## Searching among crystals that contain gallium for a crystal with a chosen band gap

Among 12 crystals that contain gallium, one with a band gap of 2.7 eV within 0.1 eV is sought. The calculations use PBEsol in Quantum ESPRESSO, one candidate at a time. Known values of mean atomic mass for the candidates are collected below.

| candidate | structure | mean atomic mass (u) |
|---|---|---|
| Al2Ga2SiO8 | Cm | 26.88 |
| Ga3Sb2As | I-4m2 | 87.94 |
| Sc3GaIn4N8 | P3m1 | 48.50 |
| AlGa2In2N5 | R-3m | 46.61 |
| GaC2N | P222_1 | 26.94 |
| Zn5Ga | P-6m2 | 66.10 |
| Al2GaN3 | Pmmn | 27.62 |
| Ga2InSbN2 | Imm2 | 67.34 |
| YAl2GaN4 | C2/m | 33.58 |
| Ga2S3 | Imm2 | 47.13 |
| Ga4AsP3 | P-4m2 | 55.84 |
| GaIn6As7 | R3m | 91.65 |

Guiding the choice is a rule from earlier results for crystals that contain gallium: as mean atomic mass rises, band gap mostly falls. A first calculation on Ga2S3 yields 1.4 eV. Too low. Next is Al2Ga2SiO8, whose mean atomic mass of 26.88 u is lower, with a result of 3.4 eV. Joining the last two results by a straight line gives a mean atomic mass of about 33.97 u. YAl2GaN4, with 33.58 u, is nearest among those left and yields 1.8 eV. From the last two results, a straight line points to a mean atomic mass of about 29.81 u. Closest to that is Al2GaN3, with 27.62 u, which gives 2.6 eV. That matches 2.7 eV closely enough, so the search stops after four runs.